# Required share of Ge replaced by Si for a given lattice parameter a of ZnGeN2 (Pna2_1)

The question is at which share of Ge replaced by Si the lattice parameter a of ZnGeN2 (Pna2_1) reaches 5.4685 Å, within 0.0100 Å. I answer it with MACE-MPA-0 calculations in MACE 0.3.16. My runs are limited to 0, 25, 50, 75 and 100 %.

A first calculation at 50 % yields 5.4085 Å.

The result lies below the target. To see which way the value moves, I made a second run at 25 %. It comes out at 5.4678 Å. That meets the target within tolerance. I ended the search after two runs.